Setting the thickness of a film with (110) faces for a target density of states near the Fermi level in AuW (CsCl type)

We look for the thickness of a film with (110) faces that gives AuW (CsCl type) a density of states near the Fermi level of 1.03 states/eV per atom, within 0.01 states/eV per atom, using optB88-vdW calculations in SIESTA. The structures themselves come from an earlier relaxation with r2SCAN. The available runs cover 4.5, 9, 13.6 and 18.1 Å and nothing in between.

The first run, at 4.5 Å, gives 1.60 states/eV per atom. The search began at one boundary of the settings, where the value proved too high. Moving to the only side left, it tries 9 Å and finds 1.18 states/eV per atom. Since the last step helped but fell short, the next run is at 13.6 Å, further in the same direction. It returns 1.06 states/eV per atom. The last step was in the right direction but too small. Pushing on to 18.1 Å gives 1.04 states/eV per atom. The value meets the target of 1.03 states/eV per atom within the tolerance. The search is complete after four runs.